### Searching among crystals of space group P3m1 that contain sulfur for a target band gap

The task is to find, among 16 crystals of space group P3m1 that contain sulfur, a crystal whose band gap is 2.4 eV to within 0.1 eV. Candidates are computed one by one with G0W0@PBEsol in VASP. Structural relaxation was carried out earlier with PBE+D3(BJ) and not repeated for these calculations.

The table below gives the known mean atomic mass of each candidate.

```
candidate,mean atomic mass (u)
Sn2SeS3,68.76
Mo2SeS3,61.18
Al4TeSe2S,53.19
W2TeS3,98.58
Al4Se3S,47.11
In4TeSe2S,97.11
Ga3InSe2S2,68.26
ScGaS3,42.17
Ga3InSe3S,74.12
In4Se3S,91.03
Hf2Se3S,104.33
HfSnSe3S,94.36
Ga4Se3S,68.48
W2SeS3,90.47
Mo2TeS3,69.28
In2SeS,85.17
```

For crystals of space group P3m1 that contain sulfur, previous results suggest that the band gap is mostly smaller where the mean atomic mass is higher. The choice is guided by this. The search begins with Mo2TeS3, which gives 0.8 eV. Since this falls short, we choose a candidate with a lower mean atomic mass, namely Al4Se3S (47.11 u). Its result is 2.0 eV. Too low. The next candidate, ScGaS3, has a lower mean atomic mass (42.17 u) and gives 2.4 eV. That matches 2.4 eV within the tolerance, so this crystal is the one sought, found after three runs.